Here is how I found the strain along [001] under uniaxial stress at which Al4Sb2AsP (Cm) has a transverse strain of 0.730 %, to within 0.090 %. All runs were done with MACE-MPA-0 in MACE 0.3.16. I should add that I can only run the calculations at -3, -1.5, +1.5 and +3 % and at nothing in between.

To begin with I tried +1.5 %, which gave −0.433 %. Since the value was too low and a crystal that is stretched in one direction usually shrinks across it, the sensible next step was −3 %. It gave 0.917 %. Because the target falls between the values at −3 % and +1.5 %, the obvious next setting was −1.5 %, which gave 0.449 %. The search ended without a match. The target of 0.730 % lies between the results for the neighbouring settings −3 % and −1.5 %, but neither comes within the tolerance. −3 % is the closer one, giving 0.917 %. Interpolating linearly between the two, the target would be reached at about −2.4 %.